Target: a minimum direct gap of 1.493 eV, within 0.100 eV. The candidates are 11 crystals with the cubic perovskite structure. Their minimum direct gap is calculated one by one with LAK in VASP. Known values of the mean atomic mass for the candidates are these.

| candidate | mean atomic mass (u) |
|---|---|
| CsPbF3 | 79.4 |
| LaAlO3 | 42.8 |
| SrHfO3 | 62.8 |
| NaCdCl3 | 48.4 |
| ScBiO3 | 60.4 |
| LiCdCl3 | 45.1 |
| CsBaH3 | 54.7 |
| CaSnO3 | 41.4 |
| SrHfS3 | 72.5 |
| SnPbO3 | 74.8 |
| SrHfSe3 | 100.6 |

Earlier results for crystals with the cubic perovskite structure show a trend. Those with a higher mean atomic mass mostly have a smaller minimum direct gap. This guides the choice. The rule applies only to crystals with the cubic perovskite structure.

1. The opening candidate is CaSnO3, with a result of 3.884 eV.
2. That is too high. The next candidate has a higher mean atomic mass. It is CsPbF3, with a mean atomic mass of 79.4 u. It gives 3.224 eV.
3. The result is too high. Next comes SrHfSe3, with a higher mean atomic mass of 100.6 u. Its value is 1.439 eV.

It matches the target of 1.493 eV. The search stops after three runs.